# Finding the pressure that gives SiGeSn2 (P3m1) a chosen mean nearest-neighbour distance

The question is at which pressure the mean nearest-neighbour distance of SiGeSn2 (P3m1) reaches 2.6486 Å, within 0.0030 Å. Calculations with RPBE in VASP 6.6.1 answer it. Each run must use one of the settings 0, 1.5, 3 and 4.5 GPa.

A first calculation at 0 GPa yields 2.6759 Å. The value so far is too high. It is known that pressure usually brings the atoms closer together. The next setting is chosen on the side this points to. That setting is 3 GPa. It gives 2.6265 Å. Drawing a straight line through the last two results gives about 1.7 GPa. The closest setting available is 1.5 GPa. It yields 2.6495 Å. This is close enough to the target. No further runs are needed.

Every run is listed in the table that follows. The rows keep the order in which the runs were made.

```
pressure (GPa)  mean nearest-neighbour distance (Å)
0                                            2.6759
3                                            2.6265
1.5                                          2.6495
```